The aim is to find the biaxial strain in the (100) plane that brings the mean nearest-neighbour distance of Ga3InN4 (Cm) to 1.967 Å, within 0.002 Å. This is done by a sequence of calculations with PET-OMAD-S+D3(BJ) in UPET 0.3.1. The settings open to calculation are restricted to -3, -1.5, 0, +1.5 and +3 %.

The first run, at 0 %, gives 1.958 Å. Because the current result is too low and stretching a crystal usually moves its atoms apart, the search proceeds to +3 %. The value found there is 1.976 Å. From a straight line through the two most recent results, the target is expected at about +1.5 %. At +1.5 %, the closest setting available, 1.968 Å is obtained. The deviation from the target of 1.967 Å is within the tolerance, so the search stops here, after three runs in all.

The complete set of runs discussed above is given in the table that follows, arranged in the order of execution.

| strain (%) | mean nearest-neighbour distance (Å) |
|---|---|
| 0 | 1.958 |
| 3 | 1.976 |
| 1.5 | 1.968 |